Which share of In replaced by Al gives GaIn3Sb2As2 (Pmm2) a lattice parameter c of 5.91 Å, within 0.01 Å? Runs with PBEsol in VASP 6.6.1 settle this. Only 0, 33.3, 66.7 and 100 % may be used as settings for the runs.

A first calculation at 0 % yields 6.20 Å. The first run, at the outermost setting, gave a value that is too high. With that, the search can only move in one direction. Next comes 66.7 %, with a result of 5.99 Å.

Linearly, the target would lie at about 92 %. The closest setting available is 100 %. It gives 5.91 Å. This falls within the tolerance, which ends the search.

All the runs mentioned so far are given in the table below, in the order of calculation.

| share replaced (%) | c (Å) |
|---|---|
| 0 | 6.20 |
| 66.7 | 5.99 |
| 100 | 5.91 |